This workflow searches 12 crystals of four elements for one whose effective hole mass equals 2.2 mₑ to within 0.1 mₑ, calculating candidates one after another with PBEsol in VASP 6.6.1. The following table gives the band gap of the candidates, taken from calculations made earlier.

```
candidate     structure  band gap (eV)
ZnSiSbP      I2_12_12_1           0.37
KHf2BiO6          I-42m           2.35
TaAlSn2O6        P4/mmm           1.06
NaLi5Br2Cl4        C2/m           5.14
Hf2SiGeO8          P2/c           4.78
ScInAg2S4           I-4           1.45
NaLiCu2S2          Immm           1.53
Al6SbAs2P3           C2           0.85
ScCdSbS4            I-4           0.91
Al3B2As2P3          R3m           0.31
Li2InBiS4          C2/m           1.30
Mg3PbSe2S2         Cmmm           1.14
```

For crystals of four elements, a larger band gap has mostly been found together with a larger effective hole mass in earlier results. The search uses this to decide which candidate to calculate next.

The first calculation, for NaLiCu2S2, yields 1.1 mₑ. With the last result too low, Hf2SiGeO8 is chosen next for its larger band gap of 4.78 eV. Its calculation gives 2.5 mₑ. This is too high, so the next candidate should have a smaller band gap. The choice is KHf2BiO6, whose band gap is 2.35 eV, and it gives 1.5 mₑ. With the results in hand, the search comes to an end without a crystal that fits. Both the guiding rule and the values so far indicate a band gap between 2.35 eV and 4.78 eV for the wanted crystal, but the untried candidates all fall outside that range. The best approach to 2.2 mₑ was Hf2SiGeO8's, at 2.5 mₑ.